This search asks which of 17 crystals that contain cadmium has a Young's modulus of 78 GPa, within 2 GPa. We calculate the Young's modulus with PET-OMat-S in UPET, one candidate at a time. Earlier calculations give the mean nearest-neighbour distance of each candidate, listed below.

```
candidate       structure  mean nearest-neighbour distance (Å)
MnCdCu4Sn2S8         Amm2                                 2.36
Cd6Te5S                Cm                                 2.77
CdGeB2C            Pmn2_1                                 1.95
LaCdIr              P-62m                                 2.94
CdNiTe2                Cm                                 2.59
MgZnCd3Te4Se         C222                                 2.73
CdS           zinc blende                                 2.57
BaCd2Sb2            P-3m1                                 3.07
Cd2Hg2TeSeS2         Amm2                                 2.65
ZnInCdCuS4            I-4                                 2.39
MgZn2CdS4            P3m1                                 2.41
Cd2HgTe2Se          I-4m2                                 2.79
V2Cd2O7              C2/m                                 1.84
MgCdCo2O4              Pm                                 2.02
Cd2BiAsS6           P-31m                                 2.53
Mg2BeCd2HgS6           Pm                                 2.37
Mn2Cd4Se3S3          P3m1                                 2.54
```

Among crystals that contain cadmium, a larger mean nearest-neighbour distance mostly goes with a lower Young's modulus, according to earlier results. The search uses this to pick candidates.

The search begins with ZnInCdCuS4, which gives 67 GPa. That is too low, so the next candidate has a smaller mean nearest-neighbour distance: MnCdCu4Sn2S8, at 2.36 Å. It gives 64 GPa. The rule of thumb fails for MnCdCu4Sn2S8, whose result moves away from the target. Other factors besides the mean nearest-neighbour distance matter. To raise the value, the next candidate is CdGeB2C, with a smaller mean nearest-neighbour distance of 1.95 Å. It gives 112 GPa. Since the value is too high, we move to a larger mean nearest-neighbour distance and calculate MgCdCo2O4 (2.02 Å), which yields 79 GPa. The result falls within the tolerance of the target, so this crystal is the one sought, found after four runs.